### Mean nearest-neighbour distance of CdF2 (fluorite) versus pressure: search for a target value

For CdF2 (fluorite), the pressure giving a mean nearest-neighbour distance of 2.30 Å (within 0.01 Å) is determined by PBEsol calculations in VASP. Results can be obtained for 0, 2.5, 5 and 10 GPa, but not for intermediate or other settings.

At 10 GPa, the first run yields 2.28 Å. The current value is too low, and pressure usually brings the atoms closer together. The search therefore moves to 2.5 GPa, which yields 2.32 Å. A linear estimate from the last two runs gives about 6.2 GPa. The closest setting available is 5 GPa, which yields 2.30 Å. The result is within tolerance, which ends the search after three runs.